The question here is at which share of Bi replaced by Sb the lattice parameter b of Bi2Te3 (C2/m) comes within 0.006 Å of 4.341 Å. I answered it with PBE+D3(BJ) calculations in GPAW 26.7.0. I can only run the calculation at the following settings: 0, 25, 50, 75 and 100 %.

The first run, at 50 %, gives 4.307 Å. This is below the target. To learn which way to go, I made a second run at 75 % and obtained 4.278 Å. Taking the last two runs and joining them by a straight line gives about 21 % for the target. Running 25 %, the closest available, gives 4.338 Å. This is within the tolerance, so I ended the search here.